## A crystal with a target minimum optical phonon frequency among crystals of space group R3m

A minimum optical phonon frequency of 26.5 cm⁻¹, within 4.0 cm⁻¹, is the target. The 13 candidates are crystals of space group R3m, and each is calculated individually with PBE in SIESTA 5.4.2. The table below lists the volume per atom for each candidate. The values come from earlier calculations.

```
candidate  volume per atom (Å³)
Al2SbAs                    27.2
GaInP2                     24.1
MgGeN2                     12.6
GaInAsP                    25.4
Ga2AsP                     22.7
InBN2                      10.9
Li2Ag                      17.5
ZnSnN2                     14.3
Ga2SbP                     25.8
Al2SbP                     25.6
In2SbP                     31.8
HgZnTe2                    33.6
YAlAsP                     26.8
```

Earlier results for crystals of space group R3m show that those with a larger volume per atom mostly have a lower minimum optical phonon frequency. This guides the choice of candidates. MgGeN2 is calculated first. The result is 149.0 cm⁻¹. Since the result lies above the target, a crystal with a larger volume per atom is taken next: HgZnTe2, at 33.6 Å³, which gives 27.4 cm⁻¹. With 27.4 cm⁻¹, HgZnTe2 lies within the tolerance. This took two runs.